Finding the pressure that gives Sr2AlBiO6 (Fm-3m) the wanted density

The question addressed here is at which pressure the density of Sr2AlBiO6 (Fm-3m) reaches 6.971 g/cm³, within 0.020 g/cm³, and calculations with VASP 6.6.1 at the PBEsol level are used to answer it. It should be kept in mind that the available settings are limited to 0, 3, 6 and 9 GPa.

A calculation at 0 GPa provides the starting value of 6.712 g/cm³.
The result so far was too low, and since pressure raises the density, the next run used 6 GPa, which gave 6.966 g/cm³.
This lies within the tolerance, and the search ended there.